Consider 13 crystals of the CsCl type that contain silicon. Using PBE in the unnamed plane-wave code, we calculate the volume per atom candidate by candidate until one reaches 15.7 Å³ within 0.3 Å³.

The mean atomic mass is already known for every candidate and is listed in the table below.

| candidate | mean atomic mass (u) |
|---|---|
| SiC | 20.0 |
| NiSi | 43.4 |
| RuSi | 64.6 |
| FeSi | 42.0 |
| CoSi | 43.5 |
| NbSi | 60.5 |
| SiGe | 50.4 |
| OsSi | 109.2 |
| SiN | 21.0 |
| TaSi | 104.5 |
| VSi | 39.5 |
| SiBi | 118.5 |
| TiSi | 38.0 |

For crystals of the CsCl type that contain silicon, earlier results indicate that mean atomic mass and volume per atom mostly rise together: those with a higher mean atomic mass tend to have a larger volume per atom. We let this steer the search.

First we calculate RuSi and obtain a volume per atom of 12.7 Å³. The value lies below the target, so the next candidate should have a higher mean atomic mass. We take TaSi, with 104.5 u, and obtain 15.7 Å³. TaSi meets the target with 15.7 Å³, after two runs.